This entry determines the biaxial strain in the (001) plane at which BP (zinc blende) attains a maximum zone-centre phonon frequency without LO shift of 774 cm⁻¹, within a tolerance of 1 cm⁻¹. The calculations use PBE and were run in VASP. The available settings are restricted to 0, +0.75, +1.5 and +2.25 %, and no intermediate values can be computed.

At 0 %, the starting point, the result is 799 cm⁻¹. The next run uses +0.75 % and gives 791 cm⁻¹. It was chosen because the first run, at a setting at one end of the range, had given a value that was too high, which left only settings on one side. A linear estimate from the last two results places the target near +2.34 %. The run is therefore made at +2.25 %, the closest setting available, and yields 774 cm⁻¹. The result is thus close enough to the target, and the search is complete after three runs.